### Crystals that contain oxygen screened for a prescribed band gap

Among 11 crystals that contain oxygen, the one with a band gap of 3.892 eV, within 0.200 eV, is sought. The band gap is calculated with HSEsol in VASP for one candidate at a time. The geometries are those obtained from an earlier relaxation with PBEsol. Known values of the mean atomic mass for the candidates are collected in the table below.

| candidate | mean atomic mass (u) |
|---|---|
| SnO2 (P6_222) | 50.2 |
| Ni3SeO6 (R3) | 35.1 |
| Sr2TiO4 (I4/mmm) | 41.0 |
| NaTa2BiO6 (Fm-3m) | 69.0 |
| La3InO (Pm-3m) | 109.5 |
| Y2ScInO6 (R3) | 43.4 |
| TiSiO4 (F-43m) | 23.3 |
| ZrTiO4 (P-4m2) | 33.8 |
| ScAgO2 (R-3m) | 46.2 |
| InGaZnO4 (R3m) | 44.8 |
| WMoTeO9 (P3m1) | 45.9 |

In earlier results for crystals that contain oxygen, the band gap is mostly smaller when the mean atomic mass is higher. The selection of candidates is based on this.

The calculation of NaTa2BiO6 is carried out first and gives 0.000 eV. The last result falls short of the target. A candidate with a lower mean atomic mass is therefore calculated: TiSiO4 (23.3 u), which yields 5.844 eV. From the last two results, a linear estimate points to a mean atomic mass of roughly 38.6 u. Among those left, Sr2TiO4 is closest with 41.0 u. It returns 3.450 eV. A linear estimate from the last two results places the target near a mean atomic mass of 37.7 u. The closest remaining candidate is Ni3SeO6, at 35.1 u, which yields 1.657 eV. The result for Ni3SeO6 moved away from the target, contrary to the rule of thumb, which shows that the mean atomic mass is not the only factor. The search is continued. A lower mean atomic mass is sought in the next candidate because the last result lies below the target. This leads to ZrTiO4, with 33.8 u, which gives 3.855 eV. The target is thereby met within the tolerance, and this crystal is taken as the one looked for.